Calculations with r2SCAN in the unnamed plane-wave code, made one candidate at a time, are used to find which of 9 crystals that contain thorium reaches a density of states near the Fermi level of 1.0 states/eV per atom, within 0.1 states/eV per atom. For each candidate, the mean nearest-neighbour distance has already been calculated. Those values are as follows.

| candidate | structure | mean nearest-neighbour distance (Å) |
|---|---|---|
| ThPd2Si2 | I4/mmm | 2.5849 |
| ThAl2 | P6/mmm | 2.7928 |
| Th2CoAu3 | P-6m2 | 2.8605 |
| ThSe | rock salt | 2.9720 |
| ThCu2 | P6/mmm | 2.7009 |
| Th2Pd | I4/mcm | 3.0735 |
| ThRh | Cmcm | 2.8633 |
| ThRu2B2 | Fddd | 2.2396 |
| ThAl2Au2 | P4/nmm | 2.6995 |

For crystals that contain thorium, past results indicate that the mean nearest-neighbour distance and the density of states near the Fermi level tend to rise together. A larger mean nearest-neighbour distance therefore points to a higher density of states near the Fermi level, which informs the next choice.

First up is ThRh: its density of states near the Fermi level comes out at 0.6 states/eV per atom. The last result is too low. Going to a larger mean nearest-neighbour distance means Th2Pd, with 3.0735 Å, and its result is 1.0 states/eV per atom. This crystal is the one the search set out to find.